The question is which of 14 point defects in crystals that contain nitrogen reaches a maximum gap near the Fermi level of 0.528 eV within 0.100 eV. Each candidate gets its own PBEsol calculation in VASP. Below is the distance to the site's neighbours of each candidate, taken from earlier calculations.

| candidate | crystal structure | defect | mean distance to neighbours (Å) |
|---|---|---|---|
| BN | wurtzite | Ge-doped, cell of 36 atoms | 1.7946 |
| Ga2InN3 | I-4m2 | Si-doped, +2% biaxial strain in the (001) plane, cell of 30 atoms | 1.8004 |
| Zn4Si3GeN8 | P1 | O-doped, cell of 32 atoms | 1.7459 |
| GaInN2 | Cm | 16.7% Cd | 2.2039 |
| AlGa5N6 | P3m1 | O-doped, cell of 48 atoms | 2.0027 |
| TaNbN2 | Imm2 | 11.1% Zr | 2.2677 |
| AlGaIn2N4 | I-4 | As-doped, cell of 32 atoms | 2.1428 |
| CaLi4N2 | I4_1/amd | 12.5% Mg | 1.9494 |
| Sc3InN4 | P2/c | 8.33% Ca | 2.3309 |
| AlGa2In3N6 | Cm | 5.56% C | 2.0701 |
| AlGa2N3 | I-4m2 | Si-doped, cell of 30 atoms | 1.7836 |
| Sc5GaN6 | C2/m | Zr-doped, cell of 36 atoms | 2.2127 |
| ScGaInN3 | P3m1 | 8.33% O | 2.2599 |
| ScAlN2 | C2/m | Ge-doped, cell of 32 atoms | 2.3990 |

In earlier results for point defects in crystals that contain nitrogen, the distance to the site's neighbours and the maximum gap near the Fermi level mostly move in opposite directions, with a larger distance to the site's neighbours usually meaning a smaller maximum gap near the Fermi level. This guides my choice. The first run, on Zr-doped Sc5GaN6, gives 0.309 eV. Too low, so I move to a smaller distance to the site's neighbours and pick As-doped AlGaIn2N4 (2.1428 Å). The result is 0.528 eV. That matches the target of 0.528 eV, so the search ends here after two runs.